We determine the pressure at which Cu2Te (antifluorite) attains a mean nearest-neighbour distance of 2.6043 Å to within 0.0040 Å, using PET-OMat-S in UPET. Only the settings 0, 3, 6 and 9 GPa are admissible for the calculations.

We start at 0 GPa and obtain 2.6626 Å. The value obtained so far is too high. It is known that pressure usually brings the atoms closer together, so the search moves to 6 GPa and obtains 2.6034 Å. The search is complete after two runs, since this value matches the target within the tolerance. An interpolation between runs gives about 5.91 GPa for exactly 2.6043 Å.